# Which of the crystals of space group R3m that contain nitrogen has the wanted volume per atom

Which of 8 crystals of space group R3m that contain nitrogen has a volume per atom of 9.7 Å³, within 0.2 Å³? The volume per atom is calculated with PBE+D3(BJ) in Quantum ESPRESSO 7.5, one candidate at a time.

We already know the mean atomic mass of all candidates. Here it is:

| candidate | mean atomic mass (u) |
|---|---|
| Al2B2SbN3 | 29.92 |
| Al2B2PN3 | 18.57 |
| AlBPN | 20.69 |
| LiNO3 | 13.79 |
| MgZnBrN | 45.90 |
| Al2B2AsN3 | 24.07 |
| InBPN | 42.65 |
| Al2PN | 24.74 |

Past calculations on crystals of space group R3m that contain nitrogen point to a trend. A higher mean atomic mass mostly comes with a larger volume per atom. This guides the choice of candidates. First up is InBPN, with a result of 13.8 Å³. That is too high, so the next candidate should have a lower mean atomic mass. The choice is Al2B2PN3, whose mean atomic mass is 18.57 u. It gives 9.6 Å³. This crystal is the one the search was looking for.